# Target lattice parameter a for CaLi2SiO4 (I-42m): search over pressure

At which pressure does the lattice parameter a of CaLi2SiO4 (I-42m) reach 5.003 Å, within 0.004 Å? Calculations with PET-MAD-S 1.6 in UPET answer this. Runs are possible only at 0, 2.5, 5, 7.5 and 10 GPa.

Starting at 0 GPa, the result is 5.023 Å. It is known that pressure usually shortens the lattice parameters. As the value so far is too high, 2.5 GPa is chosen next and yields 5.002 Å. The tolerance is met, which completes the search after two runs. An exact value of 5.003 Å would lie at about 2.38 GPa, by interpolation.